Control of volume per atom in InFe2Rh3 (P-3m1) by biaxial strain in the (11-20) plane

This study identifies, by calculation, the biaxial strain in the (11-20) plane required for the volume per atom of InFe2Rh3 (P-3m1) to equal 14.870 Å³ within 0.020 Å³. All runs use PET-OMat-S as implemented in UPET 0.3.1. The search is restricted to the discrete settings -1, -0.5, 0, +0.5 and +1 %.

The search begins at 0 %, where the value is 14.753 Å³.

The result to date is too low. It is established that stretching a crystal usually gives it more volume, so the search continues with +1 %, for which a value of 14.916 Å³ is obtained.

A straight line through the last two runs reaches the target at approximately +0.72 %. The nearest available setting, +0.5 %, gives 14.835 Å³.

The target of 14.870 Å³ lies between the results for the adjacent settings +0.5 % and +1 %, yet neither falls within the tolerance. The closer of the two is +0.5 %, at 14.835 Å³, and linear interpolation places the target at approximately +0.72 %.